Among 10 films that contain chromium, we look for one with a maximum atomic spin moment of 2.75 μB within 0.03 μB. PBE calculations in the unnamed code handle one candidate after the other.

Earlier calculations supply these values of the mean nearest-neighbour distance for the candidates:

```
candidate          crystal structure                     film  mean nearest-neighbour distance (Å)
MnCr2Te6(001)                      –   8 Å, Cr at the surface                                 2.63
CrAs(010)                       Pnma                    7.2 Å                                 2.46
Cr2Ni5Mo3Si5(110)                  –  10 Å, Cr at the surface                                 2.35
Cr3Te4(001)                     C2/m                   18.4 Å                                 2.70
CrNiTeSe(11-20)                    –   8 Å, Se at the surface                                 2.51
VCrPt4(100)                     C2/m                   16.8 Å                                 2.67
CrCo2Si(110)                 Heusler                    6.0 Å                                 2.37
CrCoSi2(001)                    P2_1                    9.1 Å                                 2.33
MnCrAlSb(001)                   P2_1                    5.0 Å                                 2.63
ZrHfCrN3(110)                   I4mm                    6.7 Å                                 2.13
```

Among films that contain chromium, a larger mean nearest-neighbour distance mostly goes with a larger maximum atomic spin moment, according to earlier results. The search uses this to pick candidates.

The first candidate is MnCr2Te6(001), with a maximum atomic spin moment of 3.10 μB.

That is too high, so the next candidate has a smaller mean nearest-neighbour distance: CrCo2Si(110), at 2.37 Å. It gives 2.47 μB.

A straight line through the last two results puts the target at a mean nearest-neighbour distance of about 2.49 Å. Among the remaining candidates, CrNiTeSe(11-20) comes nearest (2.51 Å), and it gives 3.14 μB.

A linear estimate from the last two results places the target near a mean nearest-neighbour distance of 2.43 Å. The closest remaining candidate is CrAs(010), at 2.46 Å, which yields 2.74 μB.

With this result inside the tolerance, the search is complete.